**Targeting a prescribed transverse strain of MgZn2SnO4 (P-42m) via the strain along [001] under uniaxial stress**

For MgZn2SnO4 (P-42m), the strain along [001] under uniaxial stress required for a transverse strain of −0.465 % within 0.060 % is located by successive PBE runs in VASP 6.6.1. Calculations are available only at the following settings: -1.6, -0.8, +0.8 and +1.6 %.

The search starts at +1.6 %, giving −0.632 %.

It is known that a crystal that is stretched in one direction usually shrinks across it. As the value so far is too low, the search moves to −0.8 %, which gives 0.320 %.

The results at −0.8 % and +1.6 % bracket the target. A run at +0.8 %, between them, yields −0.318 %.

No setting meets the tolerance. The target of −0.465 % lies between the results for +0.8 % and +1.6 %, which are neighbouring settings, but neither result is close enough. The closest is +0.8 %, at −0.318 %. Linear interpolation between the two places the target at about +1.17 %.

For reference, the full set of runs is tabulated below in order of execution.

\begin{tabular}{lr}
\hline
strain (\%) & transverse strain (\%) \\
\hline
1.6 & -0.632 \\
-0.8 & 0.320 \\
0.8 & -0.318 \\
\hline
\end{tabular}